## Finding the biaxial strain in the (0001) plane that gives Ta5Al2C3 (R-3m) a chosen in-plane stress

Our target is an in-plane stress of -4.65 GPa for Ta5Al2C3 (R-3m), with a tolerance of 0.90 GPa. The setting we vary is the biaxial strain in the (0001) plane, and each run uses PBE in VASP. In this workflow the setting can take the values -2, -1, +1 and +2 % and nothing in between.

At +2 %, the first calculation gives 7.38 GPa.

The current value is too high. Since more stretching needs more tensile stress, the next setting has to lie on the side that corrects this, which is +1 %. It gives 4.01 GPa.

Fitting a straight line to the last two runs places the target at about -1.6 %. We take -2 %, the nearest available setting, which yields -9.81 GPa.

A straight line through the last two runs reaches the target at about -0.9 %. The nearest setting available is -1 %, which gives -4.64 GPa.

With that, the target is reached within the tolerance and the workflow stops.